### Selecting a crystal by maximum zone-centre phonon frequency without LO shift from crystals of space group R3m

This search looks for a crystal with a maximum zone-centre phonon frequency without LO shift of 594.8 cm⁻¹, within 30.0 cm⁻¹, among 11 crystals of space group R3m. Each candidate in turn gets a PBEsol calculation in GPAW.

Earlier calculations provide the following values of the bulk modulus for the candidates.

```
candidate  bulk modulus (GPa)
GaBSbAs                  83.6
GaAlAs2                  71.6
Zn3CdSe3S                64.8
BeGeAsP                  81.2
HfTiPb2O6               143.4
AlBAsN                  153.5
Al2PN                   108.9
GeS                      54.8
ZnCdTe2                  45.6
InBAsP                   82.0
GaAlSb2                  53.7
```

The search draws on earlier results for crystals of space group R3m, which show that a higher bulk modulus mostly comes with a higher maximum zone-centre phonon frequency without LO shift.

The search begins with ZnCdTe2. Its maximum zone-centre phonon frequency without LO shift comes out at 176.9 cm⁻¹.

To bring the result up toward the target, we choose a higher bulk modulus: Al2PN with 108.9 GPa, giving 647.2 cm⁻¹.

Since the value is too high, the next choice is GaBSbAs, with a lower bulk modulus of 83.6 GPa. The calculation returns 607.6 cm⁻¹.

This crystal is the one the search looks for, so the search ends here.